**Screening films that contain selenium for a target net spin moment per atom**

Target: a net spin moment per atom of 1.2 μB, within 0.1 μB, among 12 films that contain selenium. Each candidate is calculated in turn with PBEsol in GPAW 26.7.0. The mean nearest-neighbour distance of each candidate is known from earlier calculations:

| candidate | crystal structure | film | mean nearest-neighbour distance (Å) |
|---|---|---|---|
| MnSe(001) | rock salt | 5.2 Å | 2.6017 |
| CrFeTeSe(11-20) | P3m1 | 5.8 Å | 2.3869 |
| Fe2TeSe(100) | Pmmn | 5.8 Å | 2.3662 |
| FeCo2Se4(001) | C2/m | 5.3 Å | 2.2414 |
| Fe3Te4Se2(010) | – | 9 Å, Se at the surface | 2.4328 |
| FeSe(10-10) | – | 10 Å, Se at the surface | 2.4439 |
| VSe(11-20) | NiAs type | 7.3 Å | 2.4697 |
| V5Se2O8(100) | – | 11 Å, Se at the surface | 1.9178 |
| Fe3TeSe2(10-10) | – | 10 Å, Te at the surface | 2.4733 |
| Ti3Nb3Se2O10(100) | – | 10 Å, Se at the surface | 2.0212 |
| TiCrSe2(11-20) | P-3m1 | 7.1 Å | 2.4828 |
| MnCdSeS(11-20) | R3m | 7.6 Å | 2.4686 |

For films that contain selenium, earlier results show mean nearest-neighbour distances and net spin moments per atom rising together in most cases, and the choice of candidates follows this.

The net spin moment per atom of FeCo2Se4(001), the first candidate, comes out as 0.6 μB. The result is too low. Next is FeSe(10-10), whose mean nearest-neighbour distance is larger (2.4439 Å), giving 1.0 μB. A straight line through the last two results puts the target at a mean nearest-neighbour distance of about 2.5452 Å. Of those left, MnSe(001) comes nearest (2.6017 Å) and gives 2.3 μB. A linear estimate from the last two results gives a mean nearest-neighbour distance of about 2.4682 Å. The closest remaining candidate, MnCdSeS(11-20) at 2.4686 Å, yields 1.2 μB. MnCdSeS(11-20) gives 1.2 μB and so meets the target, after four runs.